To see where the volume per atom of V3MoO8 (Cm) comes to 13.03 Å³ within 0.09 Å³, I varied the share of V replaced by Ta and calculated each case with PBE in the unnamed plane-wave code. The settings available to me are 0, 33.3, 66.7 and 100 %, and nothing in between.

At 100 %, the first result was 13.37 Å³. The value from my first run was too high, and that run had used the last setting available in that direction. That left one side only, so I tried 66.7 % and got 13.23 Å³. From a linear estimate based on the last two results, the target should lie near 19 %. I ran the closest available setting, 33.3 %, and got 12.76 Å³. I could not find a setting within the tolerance. The target, 13.03 Å³, lies between what I got for 33.3 % and for 66.7 %, which are next to each other in the list. 66.7 % is closer, with 13.23 Å³, and linear interpolation suggests the target would be reached near 52 %.

I have put all of these runs in a table below, in the order they were done.

| share replaced (%) | volume per atom (Å³) |
|---|---|
| 100 | 13.37 |
| 66.7 | 13.23 |
| 33.3 | 12.76 |